Candidates for a target degree of spin polarisation near the Fermi level among crystals of space group P4/mmm that contain palladium

Which of 12 crystals of space group P4/mmm that contain palladium has a degree of spin polarisation near the Fermi level of 78 % within 3 %? Candidates are calculated one at a time with PBE in GPAW.

Mean nearest-neighbour distance for each candidate, from earlier calculations:

| candidate | mean nearest-neighbour distance (Å) |
|---|---|
| NiPd | 2.6322 |
| Ti4CuPd | 2.6034 |
| MnNi6Pd | 2.5295 |
| Co4CuPd | 2.3745 |
| Zn2FePd | 2.6334 |
| Fe2PdIr | 2.6530 |
| Fe2PdRh | 2.6488 |
| Fe3Co2Pd | 2.4992 |
| CoNi2Pd | 2.5027 |
| CoPdRu2 | 2.5885 |
| Fe5Co2Ni2Pd | 2.4852 |
| Fe2PdRu | 2.6222 |

Guide for crystals of space group P4/mmm that contain palladium: a larger mean nearest-neighbour distance mostly means a lower degree of spin polarisation near the Fermi level, according to earlier results.

Candidate 1: CoNi2Pd. Result: 68 %.

To raise the value, a crystal with a smaller mean nearest-neighbour distance is taken: Fe5Co2Ni2Pd, at 2.4852 Å. Its result is 74 %.

The last value is too low. Moving to a smaller mean nearest-neighbour distance, the next candidate is Co4CuPd, with 2.3745 Å. It gives 78 %.

This is the crystal sought, and the search ends.